Calculations with PBE+D3(BJ) in VASP are used to find the pressure that brings the volume per atom of TaReSe4 (P-6m2) to 19.725 Å³ within 0.030 Å³. Calculations are available only at the following settings: 0, 0.5, 1 and 1.5 GPa.

A first calculation at 0 GPa yields 20.350 Å³. The value so far is too high. Since pressure lowers the volume per atom, the next run uses 1 GPa, which gives 19.930 Å³. Drawing a straight line through the two most recent results gives an estimate of about 1.49 GPa. At 1.5 GPa, the nearest setting available, the value is 19.740 Å³. This satisfies the tolerance, and the search is concluded.